Here 10 crystals with the fcc structure are searched for a Drude plasma energy of 10.30 eV, within 0.20 eV. r2SCAN runs in VASP take them one after another. Below, the volume per atom of each candidate, taken from earlier calculations.

```json
[
  {"candidate": "Ir", "volume per atom (Å³)": 14.3},
  {"candidate": "Zr", "volume per atom (Å³)": 23.3},
  {"candidate": "Nb", "volume per atom (Å³)": 18.9},
  {"candidate": "Pt", "volume per atom (Å³)": 15.3},
  {"candidate": "Cu", "volume per atom (Å³)": 11.5},
  {"candidate": "Na", "volume per atom (Å³)": 37.0},
  {"candidate": "Ti", "volume per atom (Å³)": 17.4},
  {"candidate": "Al", "volume per atom (Å³)": 15.8},
  {"candidate": "Pb", "volume per atom (Å³)": 31.2},
  {"candidate": "Ag", "volume per atom (Å³)": 17.3}
]
```

Among crystals with the fcc structure, those with a larger volume per atom mostly have a lower Drude plasma energy, according to earlier results. The choice follows that. The first candidate is Al. Its Drude plasma energy comes out as 12.34 eV. Above target, so Nb is chosen for its larger volume per atom of 18.9 Å³. It yields 7.98 eV. Linear estimate from the last two results: a volume per atom near 17.3 Å³. Of the remaining candidates, Ag, at 17.3 Å³, comes nearest. Result: 9.33 eV. In total, three runs were made. Following the rule that guided the search, the results point to a volume per atom between 15.8 Å³ and 17.3 Å³. No untried candidate has a volume per atom there. The closest one was Ag, at 9.33 eV. This ends the search without a match.